To establish the pressure at which the lattice parameter c of GaGeBiS4 (I-4m2) equaled 10.45 Å to within 0.01 Å, a series of PET-OMat-S calculations was run in UPET. Only the settings 0, 0.5, 1 and 1.5 GPa were available for the calculations.

A first calculation was performed at 0.5 GPa and yielded 10.41 Å.

It is known that pressure usually shortens the lattice parameters. As the current value was too low, 0 GPa was tried next and yielded 10.46 Å.

The target of 10.45 Å was thus met within the tolerance, and no further runs were made.